Using the unnamed code and PBEsol, we sought the pressure at which the band gap of CaF2 (fluorite) comes to 8.00 eV, with a tolerance of 0.10 eV. Runs are available only at -2, -1, 0, 3, 7, 15, 30, 50, 75 and 100 GPa.

At 0 GPa, the starting value is 7.25 eV. This falls short of the target, but a single run cannot show the direction. At 7 GPa, the second run yields 7.66 eV. From a straight line through the last two runs, the estimate is 12.8 GPa. The run at 15 GPa, nearest to it, gives 8.04 eV. That matches 8.00 eV within tolerance, so the search stops here, after three runs.

Every run, listed in the order it was made:

```
pressure (GPa)  band gap (eV)
0                        7.25
7                        7.66
15                       8.04
```